### The density of InN (wurtzite) as a function of biaxial strain in the (10-10) plane: work so far

For InN (wurtzite), the task is to tune the biaxial strain in the (10-10) plane until the density is 7.184 g/cm³, within 0.020 g/cm³. Each setting is calculated with r2SCAN in VASP. We can run the calculation at -4.5, -3, -1.5 and 0 %, but not at settings between these values.

At 0 %, the starting point, the result is 6.839 g/cm³. Our current value was too low. Physics helps here: stretching a crystal usually lowers its density. That fixes the side of the next setting, -3 %, and the run there gave 7.071 g/cm³. Taking a straight line through the last two runs, we expect the target near -4.5 %. The run at -4.5 %, the nearest setting available, gives 7.191 g/cm³. The value is within the tolerance, and we stopped the search at this point, after three runs in total.